Among 11 crystals that contain tin, we looked for an effective hole mass of 3.9 mₑ, within 0.2 mₑ. The effective hole mass was computed with LAK in VASP 6.6.1 for one candidate at a time. Structural relaxation had been done with PBE before these calculations. For each candidate, the band gap is known from earlier calculations, as shown in the following table.

\begin{tabular}{lrr}
\hline
candidate & structure & band gap (eV) \\
\hline
BaTiSnPbO6 & Aem2 & 3.406 \\
Sn3PbO8 & Cmmm & 0.725 \\
TiSnPb2O6 & R3m & 3.139 \\
SiGeSn2O8 & P3 & 3.161 \\
Cu4SnAs10 & R3m & 0.318 \\
SnPb4Te4Se & Imm2 & 0.805 \\
CsKSn2I6 & P4/mmm & 0.672 \\
Si3Sn2C5 & P3m1 & 1.675 \\
Sn4Bi3SbO14 & R-3m & 2.724 \\
Cs2SnPbBr3Cl3 & Pm & 1.917 \\
SnSiO4 & C222\_1 & 3.525 \\
\hline
\end{tabular}

We guided the choice by a trend seen in earlier results for crystals that contain tin. Those with a larger band gap mostly show a larger effective hole mass.

We began with CsKSn2I6, which gives 0.1 mₑ. The value is too low. The next candidate, SnSiO4, has a larger band gap of 3.525 eV and gives 3.9 mₑ. It is therefore the crystal we were looking for. The search took two runs.